The question is which of 10 crystals of four elements reaches a minimum direct gap of 3.82 eV, within 0.10 eV. Each candidate is calculated in turn, with HSE06 in VASP.

The formation energy of every candidate is known from earlier calculations:

```json
[
  {"candidate": "Mg2SiGeO6 (C2/m)", "formation energy (eV/atom)": -2.411},
  {"candidate": "LiInCd2Se4 (I-42m)", "formation energy (eV/atom)": -0.886},
  {"candidate": "Ba3ZrTi2O9 (P-3m1)", "formation energy (eV/atom)": -3.341},
  {"candidate": "ScInAg2S4 (P2/m)", "formation energy (eV/atom)": -0.933},
  {"candidate": "Zn5HgSe2S4 (P3m1)", "formation energy (eV/atom)": -0.781},
  {"candidate": "AlCd2AgTe4 (I-42m)", "formation energy (eV/atom)": -0.543},
  {"candidate": "ZnAlPS (R3m)", "formation energy (eV/atom)": -0.842},
  {"candidate": "Al2Ga3SbP4 (R3m)", "formation energy (eV/atom)": -0.488},
  {"candidate": "Sc2In2P3F3 (C2)", "formation energy (eV/atom)": -1.833},
  {"candidate": "CsRbPb2Br6 (P4/mmm)", "formation energy (eV/atom)": -1.421}
]
```

Guide for the search: in earlier results for crystals of four elements, the minimum direct gap is mostly smaller where the formation energy is higher.

1. AlCd2AgTe4 is calculated first. The minimum direct gap is 1.76 eV.
2. Below the target. Next candidate: Sc2In2P3F3, with a lower formation energy of -1.833 eV/atom. Result: 1.37 eV.
3. Sc2In2P3F3 moved the value away from the target, against the rule of thumb. The formation energy alone does not decide the result. The search continues. With the value below the target, the search moved to Ba3ZrTi2O9, a crystal with a lower formation energy (-3.341 eV/atom), which gives 3.79 eV.

It meets the target of 3.82 eV within the tolerance. The search stops after three runs.